For WN (WC type), which strain along [0001] under uniaxial stress gives a mean nearest-neighbour distance of 2.2047 Å? A result within 0.0020 Å counts. We find out with r2SCAN in the unnamed plane-wave code. Only a fixed set of settings can be run: 0, +1.5, +3 and +4.5 %.

The first run, at +4.5 %, gives 2.2185 Å. With the value too high, we look to what we know: stretching a crystal usually moves its atoms apart. This points to +3 %, which gives 2.2085 Å. The value moved toward the target, but not all the way. The next setting is 0 %, further on. There we get 2.1908 Å. The target lies between the results at 0 % and +3 %. So the next run is at +1.5 %, between the two. It gives 2.1988 Å. So no setting hits the target. The target, 2.2047 Å, falls between the results for +1.5 % and +3 %, two neighbouring settings, but both miss by more than the tolerance. The best we have is +3 %, which gives 2.2085 Å. A straight line between the two results would reach the target near +2.4 %.